The task is to find the biaxial strain in the (010) plane at which Ni4B3 (Pnma) has a density of 7.732 g/cm³, give or take 0.009 g/cm³. We use PET-OMAD-S in UPET and try one setting after another. Only -1.6, -0.8, 0, +0.8 and +1.6 % are available as settings for the runs, and any answer must be chosen from among them.

Our first calculation, at 0 %, yields 7.775 g/cm³. Because the current value is too high, we need to push it the other way. Here a basic physical fact helps: stretching a crystal usually lowers its density. Following it, we choose +0.8 % and obtain 7.729 g/cm³. That result is close enough to the target, 7.732 g/cm³, and the search ends after two runs. Between the runs, the value would pass through exactly 7.732 g/cm³ at about +0.748 %, according to interpolation.